**Screening films with (11-20) faces for a given surface energy**

This section looks for a surface energy of 0.42 J/m², within 0.06 J/m², among 10 films with (11-20) faces. We compute the surface energy of each candidate separately, with SevenNet-0+D3(BJ) in SevenNet 0.13.0. The following table lists the mean nearest-neighbour distance of the candidates. All values come from earlier calculations.

```
candidate        crystal structure   film  mean nearest-neighbour distance (Å)
ZnCdTeSe(11-20)                R3m  8.8 Å                                2.527
MgCdS2(11-20)                  R3m  6.1 Å                                2.421
HgCdSe2(11-20)                P3m1  6.6 Å                                2.620
ScAl3N4(11-20)                P3m1  8.0 Å                                1.873
MgZnO2(11-20)                 P3m1  9.8 Å                                1.943
BaCaS2(11-20)                 R-3m  6.3 Å                                2.874
GaAlP2(11-20)                 P3m1  5.8 Å                                2.335
GaIn4P5(11-20)                 R3m  4.2 Å                                2.466
AlGaO3(11-20)                  R3c  9.8 Å                                1.862
MgHgTe2(11-20)                 R3m  6.9 Å                                2.768
```

For films with (11-20) faces, a larger mean nearest-neighbour distance mostly goes with a lower surface energy. The search uses this trend to pick candidates. We start with GaIn4P5(11-20). The calculated surface energy is 0.69 J/m². The value exceeds the target. A larger mean nearest-neighbour distance is called for. HgCdSe2(11-20) has 2.620 Å and gives 0.34 J/m². A linear estimate from the last two results points to a mean nearest-neighbour distance near 2.585 Å. The closest remaining candidate is ZnCdTeSe(11-20) (2.527 Å). Its result is 0.42 J/m². This is the crystal that was sought.